The task is to find which of 11 crystals of four elements has a minimum direct gap of 4.69 eV, within 0.10 eV. We calculate the minimum direct gap for one candidate at a time with RPBE in SIESTA. For each candidate, the formation energy is known from previous calculations:

| candidate | structure | formation energy (eV/atom) |
|---|---|---|
| HfSi2GeO8 | Immm | -2.28 |
| RbLaTi2O6 | P4/mmm | -3.02 |
| Ba2ZrTiO6 | Amm2 | -3.15 |
| LaAl2BiO6 | R32 | -2.54 |
| KYHf2O6 | Amm2 | -3.12 |
| Li2TaNbO6 | R3 | -2.57 |
| Zr4Co4BiSb3 | P-43m | -0.57 |
| Mg2Zn3Cd2O7 | R3m | -1.65 |
| Ba3ZrTi2O9 | Cmmm | -3.12 |
| Sc4ZnCdO8 | F-43m | -2.82 |
| Lu2HfSiO7 | Cm | -3.21 |

Within crystals of four elements, earlier results link the two properties. Crystals with a higher formation energy mostly have a smaller minimum direct gap, and we pick the next candidate with this in mind. The search begins with RbLaTi2O6. Its minimum direct gap is 1.94 eV. Too low. We pick Lu2HfSiO7, whose formation energy is lower at -3.21 eV/atom, and obtain 4.68 eV. Its value is close enough to 4.69 eV, which makes it the crystal we wanted. The search took two runs.